# Ir (hcp): adjusting biaxial strain in the (11-20) plane to reach a given in-plane stress

I ask at which biaxial strain in the (11-20) plane the in-plane stress of Ir (hcp) reaches 14.90 GPa, within 2.00 GPa, and answer it with MEAM calculations in LAMMPS. I can only run calculations at the following settings: -3, -1.5, +1.5 and +3 %.

Beginning with -1.5 %, I get -11.90 GPa. So far the result is too low. It is known that more stretching needs more tensile stress. This points me to +3 %, and that run gives 20.43 GPa.

The target lies between the results at -1.5 % and +3 %, so I run next at +1.5 %, between the two. It gives 10.84 GPa. Since the settings +1.5 % and +3 % are adjacent and bracket 14.90 GPa without either coming within the tolerance, no setting satisfies the target. I take +1.5 %, with 10.84 GPa, as the closest result. Linear interpolation between the two suggests about +2.1 %.

The following table collects the runs I have described, kept in the order I ran them.

| strain (%) | in-plane stress (GPa) |
|---|---|
| -1.5 | -11.90 |
| 3 | 20.43 |
| 1.5 | 10.84 |